**Finding the strain along [11-20] under uniaxial stress that gives HfSiC2 (P6_3mc) its target uniaxial stress**

For HfSiC2 (P6_3mc), we are looking for the strain along [11-20] under uniaxial stress that gives a uniaxial stress of −3.440 GPa within 0.700 GPa. Each run is a PBEsol calculation in Quantum ESPRESSO 7.5. Only -3, -1.5, +1.5 and +3 % are open to us as settings for the runs.

The first run, at +3 %, gives 5.907 GPa. Our current value is too high, and more stretching needs more tensile stress. That tells us which side to search, so the next setting was +1.5 %, giving 3.162 GPa. Drawing a straight line through the last two results puts the target near −2.1 %. We ran the closest available setting, −1.5 %, and got −3.604 GPa. With that inside the tolerance, we can stop. The search used three runs altogether.